The question is which of 13 crystals of space group R-3m that contain boron has a Young's modulus of 513 GPa, within 6 GPa. I calculated the Young's modulus for one candidate at a time, with PBEsol in VASP 6.6.1. I looked up the formation energy for each candidate in earlier calculations. The table below lists them.

| candidate | formation energy (eV/atom) |
|---|---|
| Lu2ZrB6 | -0.86 |
| Ta2MoB6 | -0.58 |
| Ti2AlB6 | -0.75 |
| B6Bi | 0.18 |
| ScZr2B6 | -1.03 |
| V2MoB6 | -0.64 |
| YHf2B6 | -0.92 |
| Y2HfB6 | -0.75 |
| Zr2TiB6 | -1.06 |
| Nb2MoB6 | -0.64 |
| Ti2TaB6 | -1.02 |
| Hf2TiB6 | -1.08 |
| Zr2HfB6 | -1.09 |

Among crystals of space group R-3m that contain boron, a higher formation energy mostly goes with a lower Young's modulus. That is what earlier results show. It guided my choice here.

I started with Ti2AlB6, which gives 506 GPa. Too low, so I picked Lu2ZrB6, whose formation energy is lower at -0.86 eV/atom. Its result is 467 GPa. With Lu2ZrB6, the rule of thumb failed. Other factors besides formation energy matter here. To raise the result, we select Zr2TiB6, with a lower formation energy of -1.06 eV/atom. Its value is 554 GPa. From the last two runs, a linear estimate gives a formation energy of roughly -0.97 eV/atom. YHf2B6 has -0.92 eV/atom, the nearest of those left. The result is 512 GPa. This is the one. The search among the crystals stops here.